Reaching a target minimum direct gap in Al2O3 (R-3) by adjusting the biaxial strain in the (0001) plane

At what biaxial strain in the (0001) plane does the minimum direct gap of Al2O3 (R-3) come to 6.43 eV, within 0.04 eV? Calculations with PBEsol in SIESTA 5.4.2 answer this. The available settings are limited to -4.5, -3, -1.5 and 0 %.

Starting at 0 %, the result is 5.71 eV. The first run already used a setting at one end of the range, and its result came out too low. That leaves only the settings on one side, so the next run uses −3 %, which gives 6.23 eV.

A linear estimate from the last two runs points to about −4.2 %. The nearest setting we can use is −4.5 %, and it gives 6.45 eV. That is within the tolerance, so the search ends here.